The biaxial strain in the (11-20) plane at which NiPdSi (P-62m) reaches a chosen volume per atom

The aim of this search is to find the biaxial strain in the (11-20) plane at which the volume per atom of NiPdSi (P-62m) reaches 13.044 Å³, within 0.020 Å³. The question is answered with PBE calculations in SIESTA. It should be kept in mind that the runs are restricted to the settings -1, 0, +1 and +2 %.

Starting at 0 %, the calculation returns 12.829 Å³. So far the value is too low. Since stretching a crystal usually gives it more volume, the next setting should lie on the side that corrects this, and +2 % was chosen. It gave 13.049 Å³. The value now agrees with the target of 13.044 Å³ within the tolerance, and the search is complete after two runs. If the results are interpolated, the setting for exactly 13.044 Å³ comes out at roughly +1.95 %.